### Finding a target electron affinity among films that contain phosphorus

Target: electron affinity equal to 4.26 eV within 0.05 eV, among 13 films that contain phosphorus. Method HSE06, code VASP 6.6.1, one candidate per run. The input structures are PBE-relaxed.

The band gap of each candidate is known from earlier calculations:

| candidate | crystal structure | film | band gap (eV) |
|---|---|---|---|
| GaIn2As2P(11-20) | P3m1 | 6.3 Å | 1.16 |
| GaCuPCl(11-20) | R3m | 7.7 Å | 2.87 |
| BP(110) | zinc blende | 8.0 Å | 1.41 |
| Ga3SbP2(010) | Imm2 | 6.1 Å | 0.16 |
| Al2PN(11-20) | P3m1 | 15.7 Å | 1.32 |
| GaInAsP(11-20) | R3m | 8.3 Å | 1.86 |
| Al5B5As8P2(11-20) | – | 9 Å, P at the surface | 1.03 |
| Al2Ga3P5(11-20) | R3m | 7.8 Å | 2.06 |
| Al3SbAsP(010) | Imm2 | 4.1 Å | 2.10 |
| In3SbP2(010) | Imm2 | 13.1 Å | 1.01 |
| In2SbP(110) | – | 9 Å, P at the surface | 0.97 |
| AlIn2P3(11-20) | P3m1 | 6.2 Å | 1.37 |
| AlP(11-20) | wurtzite | 11.7 Å | 2.60 |

Earlier results for films that contain phosphorus show that those with a larger band gap mostly have a smaller electron affinity. That guides the choice here. Starting with Al3SbAsP(010), the electron affinity comes out as 3.40 eV. The result is too low. In2SbP(110), whose band gap is 0.97 eV and so smaller, gives 4.26 eV. That is close enough to 4.26 eV to be within the tolerance, so this crystal is the one sought.